A search among crystals that contain iron for a chosen bulk modulus

We search 12 crystals that contain iron for a crystal whose bulk modulus is 152.99 GPa to within 4.00 GPa. Each candidate is calculated separately with r2SCAN, using the unnamed plane-wave code.

The following table collects the volume per atom of the candidates, as obtained in earlier calculations.

```
candidate	volume per atom (Å³)
FeSi2 (P4/mmm)	12.2
Fe2Si3Ge (I4mm)	12.6
FeSe2 (Pnnm)	16.4
FeTe2 (Pnnm)	21.2
Sc2Al4FeGe2 (I4/mmm)	16.9
Ti4Fe8Sn3C (Pm-3m)	12.5
FeCo2Ge (Heusler)	11.6
AlIn2Fe3Co6 (Immm)	12.5
FeS2 (Pnnm)	13.5
AlFeAu2O4 (R-3m)	11.7
FeAs2 (Pnnm)	15.0
FeRuTe4 (P2/m)	22.2
```

For crystals that contain iron, earlier results suggest that the bulk modulus is mostly lower where the volume per atom is larger. We use this as a guide.

First, FeRuTe4 is calculated, with a result of 104.58 GPa. Since the result is below the target, the next candidate should have a smaller volume per atom. We choose Sc2Al4FeGe2 (16.9 Å³), which gives 101.86 GPa. The result for Sc2Al4FeGe2 moved away from the target, against the rule of thumb, so the volume per atom is not the only factor. We continue the search. Because the last result is too low, the next choice is Ti4Fe8Sn3C, a crystal with a smaller volume per atom (12.5 Å³). It gives 212.95 GPa. A linear estimate from the last two results places the target near a volume per atom of 14.9 Å³. The nearest remaining candidate is FeAs2 (15.0 Å³), which yields 150.35 GPa. With this result inside the tolerance, the search stops here, after four runs.